Finding a crystal with a given band gap among crystals that contain lead

Target: a band gap of 0.550 eV, within 0.070 eV, from a pool of 8 crystals that contain lead. Each run covers one candidate, using LDA in VASP 6.6.1. Below, every candidate appears with its known mean atomic mass.

```
candidate            mean atomic mass (u)
Cs2MgPbBr6 (Pmm2)                    97.7
Fe3RuPb4 (R3)                       137.2
Mn3Fe3Pb2 (P-6m2)                    93.3
Ba2ZrPbO6 (P4/mmm)                   66.9
Ba4Zr3PbO12 (Im-3m)                  61.1
Mg3Pb5Te6Se2 (Cm)                   127.0
SnPb2TeSe2 (I4/mmm)                 136.4
Ti3Pb (P6_3/mmc)                     87.7
```

Guiding the search is a trend seen earlier in crystals that contain lead, whose members with a higher mean atomic mass mostly show a smaller band gap. Starting from Fe3RuPb4, the calculated band gap is 0.000 eV. The value lies below the target. Next is Mg3Pb5Te6Se2, whose mean atomic mass of 127.0 u is lower, and it gives 0.546 eV. The search is therefore over: this crystal meets 0.550 eV.